Using r2SCAN+rVV10 in the unnamed plane-wave code, the band gap of 12 crystals that contain oxygen is calculated one at a time until one comes to 3.19 eV, within 0.20 eV.

Earlier calculations give the formation energy for every candidate, as follows:

```
candidate	formation energy (eV/atom)
YTaO4 (P2_1)	-3.541
Ba2HfTiO6 (Pmm2)	-3.602
Si3CO8 (P3m1)	-2.353
MgNb2Pb3O9 (P-3m1)	-2.348
Al2O3 (R-3c)	-3.375
SrPdS2O (Cmcm)	-1.208
LiGaCo2O4 (C2/m)	-1.290
ZnCdSn2O4 (P4mm)	-1.263
MgPbO3 (R3c)	-1.855
In2CdSnO6 (P-6m2)	-1.548
Li2Nb2PbO7 (I4/mmm)	-2.565
Ir3RuO8 (Immm)	-1.054
```

For crystals that contain oxygen, earlier results suggest that the formation energy and the band gap mostly move in opposite directions: a higher formation energy tends to mean a smaller band gap. I chose the candidates with this in mind.

Starting with Si3CO8, the result was 5.70 eV.

Too high, so the search moved to a higher formation energy. The next candidate, ZnCdSn2O4 with -1.263 eV/atom, gave 1.15 eV.

A linear estimate from the last two results points to a formation energy of about -1.752 eV/atom. I took MgPbO3, the nearest of those left with -1.855 eV/atom, and got 1.36 eV.

The result lies below the target. The next candidate was MgNb2Pb3O9, with a lower formation energy of -2.348 eV/atom, and it gave 3.08 eV.

Since that is close enough to 3.19 eV, this crystal is the one the search was meant to find, and the search ends after four runs.